Among 12 crystals of three elements, we are looking for a minimum direct gap of 1.37 eV, within 0.10 eV, calculating one candidate after another with PBEsol in SIESTA. From previous calculations we know the volume per atom for every candidate. Here they are:

```
candidate,volume per atom (Å³)
YAlO3 (cubic perovskite),10.02
Ga3InP4 (P3m1),21.67
KHF2 (R-3m),16.98
AlInP2 (R3m),23.12
Pb3Se2S (Immm),27.96
In4SiO8 (C2/m),12.92
Zn5CdSe6 (P3m1),23.88
HfSn3O8 (P2/m),12.53
CaSiAs2 (I-42d),23.72
Zn3Te2Se (P3m1),25.86
Sc4In3N7 (R3m),11.88
MgTi2O5 (Cmcm),11.41
```

For crystals of three elements, past results suggest that a smaller minimum direct gap usually comes with a larger volume per atom. We pick candidates with that in mind.

The search opens with KHF2. Its minimum direct gap is 7.00 eV. The value is too high, so we went for Pb3Se2S, which has a larger volume per atom of 27.96 Å³. It gives 0.31 eV. Going by a linear estimate from the last two results, the target lies at a volume per atom of about 26.22 Å³. The best match left is Zn3Te2Se at 25.86 Å³, giving 0.77 eV. The straight line through the last two results reaches the target at a volume per atom of about 23.12 Å³, so AlInP2, with 23.12 Å³, is next. It comes out at 1.64 eV. From the last two points, a straight line suggests a volume per atom of about 23.97 Å³. We picked Zn5CdSe6, the closest remaining candidate at 23.88 Å³, and got 0.98 eV. Too low. Going to a smaller volume per atom, we tried CaSiAs2 (23.72 Å³) and got 1.28 eV. So this is the crystal we were looking for, and the search ends after six runs.